## Finding the thickness of a film with (110) faces that gives Al2AsP (Pmn2_1) a chosen mean nearest-neighbour distance

Using r2SCAN in VASP, we search for the thickness of a film with (110) faces at which the mean nearest-neighbour distance of Al2AsP (Pmn2_1) comes to 2.3499 Å, allowing a deviation of 0.0020 Å. Our calculations admit no settings other than 3.4, 6.8, 10.2 and 13.6 Å.

At 6.8 Å, the starting point, the calculation yields 2.3293 Å.

The result lies below the target. Since a single run does not show the direction, we try 10.2 Å next and obtain 2.3487 Å. This lies within the tolerance, and the search ends after two runs.